Calculations with PBE in GPAW are made for one candidate after another, to find which of 12 crystals that contain barium has an effective electron mass of 0.351 mₑ within 0.010 mₑ. The band gap of every candidate is known from previous calculations and is tabulated as follows.

| candidate | band gap (eV) |
|---|---|
| BaSrO2 (P4/mmm) | 2.3 |
| BaSrZrHfO6 (F-43m) | 3.4 |
| BaSrTiSnO6 (Pmm2) | 2.5 |
| BaTaSbO6 (F-43m) | 2.4 |
| Ba4Zr2Hf2S11O (I4/mmm) | 0.6 |
| BaHfAl2O6 (P4/mmm) | 2.1 |
| BaSrCl4 (Pmmn) | 5.3 |
| BaCaHf2O6 (P4/mmm) | 3.6 |
| BaAl4PbTe8 (P422) | 1.5 |
| BaMg2AsP (P4mm) | 1.1 |
| BaCaSn2O6 (P4mm) | 0.7 |
| Ba2SrHf3O9 (P-3m1) | 3.6 |

The choice is guided by earlier results for crystals that contain barium: in these, a larger band gap mostly accompanies a larger effective electron mass.

For the first candidate, BaSrCl4, the effective electron mass is found to be 0.397 mₑ.

As the value is above the target, BaCaHf2O6 is tried next, having a smaller band gap (3.6 eV). It yields 0.492 mₑ.

The result for BaCaHf2O6 moved away from the target, contrary to the rule of thumb. The band gap therefore does not decide the matter alone. The search continues. As the value is above the target, BaHfAl2O6 is tried next, having a smaller band gap (2.1 eV). It yields 0.555 mₑ.

With BaHfAl2O6, the value moved the wrong way, despite the guide. The band gap does not account for everything, and further candidates are calculated. As the value is above the target, Ba4Zr2Hf2S11O is tried next, having a smaller band gap (0.6 eV). It yields 0.254 mₑ.

The last two results, joined by a straight line, point to a band gap near 1.1 eV. The closest remaining candidate, BaMg2AsP (1.1 eV), gives 0.353 mₑ.

The crystal therefore meets the requirement, and the search stops after five runs.